## Progress report: searching films that contain titanium for a chosen density of states near the Fermi level

Using PBEsol in the unnamed code, we calculate the density of states near the Fermi level of 12 films that contain titanium one at a time until we find one at 0.566 states/eV per atom, within 0.020 states/eV per atom. For each candidate, the mean nearest-neighbour distance is known from previous calculations, as listed below.

\begin{tabular}{lrrr}
\hline
candidate & crystal structure & film & mean nearest-neighbour distance (Å) \\
\hline
ZrTiN2(110) & P4/mmm & 11.0 Å & 2.147 \\
Ti2ReMoSi2(10-10) & – & 8 Å, Mo at the surface & 2.479 \\
ZrTiSn2(100) & Pmn2\_1 & 4.2 Å & 2.807 \\
TiNbAl2Ag4(110) & – & 8 Å, Nb at the surface & 2.696 \\
TiNbO4(100) & Cmmm & 6.6 Å & 1.895 \\
ZrTi2N2O(110) & I4mm & 8.7 Å & 2.086 \\
TiTaC2(11-20) & R-3m & 7.7 Å & 2.110 \\
Ti4NbRu5(101) & P4/m & 5.6 Å & 2.475 \\
Ti3Al3Cu3Ir(11-20) & – & 8 Å, Ti at the surface & 2.461 \\
HfTiB2(100) & Pmn2\_1 & 7.8 Å & 2.061 \\
HfTi2NbN4(010) & C2/m & 4.6 Å & 2.076 \\
Ti3MoSi2C6(100) & C2 & 4.8 Å & 1.864 \\
\hline
\end{tabular}

We let earlier results guide the search. For films that contain titanium, those with a larger mean nearest-neighbour distance have mostly shown a higher density of states near the Fermi level. The search begins with Ti2ReMoSi2(10-10), with a density of states near the Fermi level of 0.912 states/eV per atom. Since the value is too high, we picked HfTi2NbN4(010), which has a smaller mean nearest-neighbour distance of 2.076 Å. The result is 0.642 states/eV per atom. From a linear estimate through the last two points, the target corresponds to a mean nearest-neighbour distance near 1.963 Å. The closest candidate left is TiNbO4(100), at 1.895 Å, which yields 0.451 states/eV per atom. The last two results define a straight line that reaches the target at a mean nearest-neighbour distance of about 2.004 Å. Among those left, HfTiB2(100) is closest (2.061 Å), and its result is 0.575 states/eV per atom. This crystal is the one we were looking for, so the search stops here.